We looked for a crystal among 17 crystals of space group P-31m whose formation energy is -0.5017 eV/atom, within 0.1000 eV/atom, calculating one candidate at a time using PBEsol in VASP 6.6.1.

Previous calculations already provide the mean nearest-neighbour distance for all candidates. They are collected in the table.

```
candidate    mean nearest-neighbour distance (Å)
Li2HfF6                                     2.00
CaLiAlF6                                    1.93
AlGaCu2O4                                   1.88
CdSb2O6                                     2.04
Li3AlGa2O6                                  2.00
SrBi2Se6                                    2.70
NiAs2O6                                     1.87
ScGaCu2O4                                   1.88
Mo2N                                        2.06
Zr10AlGaSb6                                 2.84
Li6TaNb2O6                                  1.90
CaPbSb4O12                                  2.06
LiGaPb2O6                                   2.06
NiAuSn2                                     2.65
La10Sn6ICl                                  3.22
Zr10ZnCdPb6                                 2.89
SrNi2O6                                     1.90
```

Earlier data on crystals of space group P-31m point the way here. Those with a larger mean nearest-neighbour distance mostly show a higher formation energy.

First in line is NiAuSn2. Its formation energy is -0.2151 eV/atom.

Above the target, so the search turns to a smaller mean nearest-neighbour distance. For Mo2N, with a mean nearest-neighbour distance of 2.06 Å, the result is -0.4416 eV/atom.

The search is finished: this is the crystal that was sought, found after two runs.